Target mean nearest-neighbour distance of Mo2S3 (P2_1/m) via control of biaxial strain in the (100) plane

Objective: find the biaxial strain in the (100) plane at which the mean nearest-neighbour distance of Mo2S3 (P2_1/m) reaches 2.3918 Å within 0.0002 Å. Each run is a PBE calculation in GPAW. Runs are available only at the following settings: -2.4, -1.2, 0, +1.2 and +2.4 %.

Run 1, at −2.4 %: 2.3846 Å.

As stretching a crystal usually moves its atoms apart, a value that is too low indicates on which side to continue. The next run uses −1.2 % and yields 2.3898 Å.

The change was in the right direction but too small. Continuing to 0 % gives 2.3917 Å.

The tolerance is met. No further runs are made.